**Control of the mean nearest-neighbour distance of GeO2 (rutile) by biaxial strain in the (001) plane**

PET-OMat-S calculations with UPET locate the biaxial strain in the (001) plane giving GeO2 (rutile) a mean nearest-neighbour distance of 1.896 Å (tolerance 0.001 Å). Calculations are available only at -1.2, 0, +1.2 and +2.4 %.

The first run, at 0 %, gives 1.899 Å. Since the result is too high and a single run fixes no direction, +2.4 % is tried next and gives 1.893 Å. From a straight line through the last two points, the target lies near +1.2 %. The run at +1.2 %, closest to it, yields 1.896 Å. This meets the target of 1.896 Å within tolerance, ending the search after three runs.